## Selecting from crystals of three elements by bulk modulus

We search among 15 crystals of three elements for one with a bulk modulus of 86 GPa within 6 GPa, computing one candidate after the other with PET-OMAD-S+D3(BJ) in UPET.

Earlier calculations give the mean nearest-neighbour distance of each candidate, as the following table lists.

| candidate | mean nearest-neighbour distance (Å) |
|---|---|
| BiSb3Se6 (R3m) | 2.8184 |
| Hf5GeN8 (Pm) | 1.9859 |
| Zn3Te2Se (P3m1) | 2.5142 |
| YInN2 (I4_1/amd) | 2.2829 |
| ZnGeN2 (R3m) | 1.8629 |
| Al7Sb2As5 (R3m) | 2.4679 |
| Al2In3As5 (Imm2) | 2.4863 |
| Mo5Te3Se7 (Cm) | 2.5389 |
| ZnCdTe2 (P3m1) | 2.6487 |
| ScGa5N6 (P3m1) | 1.9484 |
| TaNb3P4 (Cc) | 2.4870 |
| B4AsN3 (P-43m) | 1.6808 |
| Zn3Te2S (P3m1) | 2.4458 |
| AlIn3Sb4 (Pmm2) | 2.7115 |
| YSc6N7 (R-3m) | 2.2356 |

Earlier results for crystals of three elements show that those with a larger mean nearest-neighbour distance mostly have a lower bulk modulus. We use this to guide the choice.

1. Zn3Te2Se comes first. Its bulk modulus is 58 GPa.
2. We need a smaller mean nearest-neighbour distance and take Zn3Te2S, with 2.4458 Å. It returns 60 GPa.
3. The value lies below the target, so the next candidate has a smaller mean nearest-neighbour distance: YInN2 at 2.2829 Å, giving 170 GPa.

The results so far and the search rule put the mean nearest-neighbour distance of the wanted crystal between 2.2829 Å and 2.4458 Å. No untried candidate falls in that range, so the search ends without a match. The closest result belongs to Zn3Te2S, with 60 GPa.